Target: volume per atom of Co (hcp) equal to 9.714 Å³, within 0.060 Å³. The pressure needed is found from PET-OMat-S calculations in UPET. No settings other than 0, 5, 10, 15 and 20 GPa can be run.

Starting at 0 GPa, a value of 10.791 Å³ is found.

Result so far: too high. It is known that pressure lowers the volume per atom. Accordingly, 10 GPa was run next and gave 9.753 Å³. The result lies within the tolerance of the target, so the search was ended after two runs.